Searching among crystals that contain cobalt for a crystal with a chosen formation energy

Among 10 crystals that contain cobalt, one with a formation energy of −1.588 eV/atom within 0.070 eV/atom is sought. The calculations use r2SCAN in VASP, one candidate at a time.

From earlier calculations, mean nearest-neighbour distance is already known for each candidate:

| candidate | structure | mean nearest-neighbour distance (Å) |
|---|---|---|
| LiCoO2 | R-3m | 1.96 |
| NaCoO2 | R-3m | 2.03 |
| CoRuSi4 | R-3m | 2.30 |
| Al4CoNiPt2 | Cmmm | 2.52 |
| Fe2CoSn | F-43m | 2.59 |
| CoGe2 | Cmce | 2.45 |
| Ti3CoSi8 | Pm-3m | 2.32 |
| CoNi2Pd3Si3 | I-4m2 | 2.39 |
| TiCo2PtSi4 | Pm | 2.33 |
| Co3IrMo4 | Pmm2 | 2.61 |

Guiding the choice is a rule from earlier results for crystals that contain cobalt: a larger mean nearest-neighbour distance mostly comes with a higher formation energy. Starting with LiCoO2, the calculation gives −1.799 eV/atom. Since the result is too low, NaCoO2 is chosen next for its larger mean nearest-neighbour distance of 2.03 Å, and it gives −1.628 eV/atom. This crystal is the one that was looked for, and the search ends here.